### Determination of the strain along [100] under uniaxial stress at which SrSnS3 (Pnma) attains a specified volume per atom

At what strain along [100] under uniaxial stress does the volume per atom of SrSnS3 (Pnma) reach 22.554 Å³, within 0.020 Å³? Calculations with PBEsol in GPAW are used to answer this. The settings open to calculation are restricted to 0, +1.5, +3 and +4.5 %.

A first run at 0 % gives 22.165 Å³. The search has so far produced a value that is too low. Because stretching a crystal usually gives it more volume, it proceeds to +1.5 %, where the result is 22.284 Å³. The straight line through the two most recent results meets the target at about +4.9 %. The nearest possible setting is +4.5 %, and it gives 22.549 Å³. The result meets the target within the tolerance, and the search stops here, after three runs.